Among 9 crystals that contain antimony, a crystal with a minimum direct gap of 2.21 eV, to within 0.10 eV, was sought. Candidates were calculated one after another with PBE, using ABINIT.

Previously calculated values of the mean nearest-neighbour distance for the candidates were as follows.

\begin{tabular}{lr}
\hline
candidate & mean nearest-neighbour distance (Å) \\
\hline
Ca2SbPO6 (Fm-3m) & 1.991 \\
Al5GaSb6 (P3m1) & 2.693 \\
Al2SbP (P3m1) & 2.470 \\
Ba2SbPO6 (Fm-3m) & 2.052 \\
K2Be2SbAs (P-6m2) & 2.737 \\
Sr2SbPO6 (Fm-3m) & 2.016 \\
LuNiSb (half-Heusler) & 2.717 \\
BSb (zinc blende) & 2.284 \\
Sr2GaSbO6 (Fm-3m) & 2.156 \\
\hline
\end{tabular}

Earlier results for crystals that contain antimony showed that those with a larger mean nearest-neighbour distance mostly had a smaller minimum direct gap, and this guided the choice of candidates.

For Ca2SbPO6, the first candidate, the calculated minimum direct gap was 3.17 eV. As the value exceeded the target, the next candidate was BSb, whose mean nearest-neighbour distance was larger at 2.284 Å. The result was 2.52 eV. A linear estimate based on the last two results gave a mean nearest-neighbour distance of about 2.424 Å. The candidate Al2SbP, with 2.470 Å, was closest and resulted in 0.24 eV. The search, which comprised three runs in total, did not produce the wanted crystal. Its guiding rule and the results obtained up to that point required a mean nearest-neighbour distance from 2.284 Å to 2.470 Å, and no remaining candidate met this condition. The nearest result, 2.52 eV, belonged to BSb.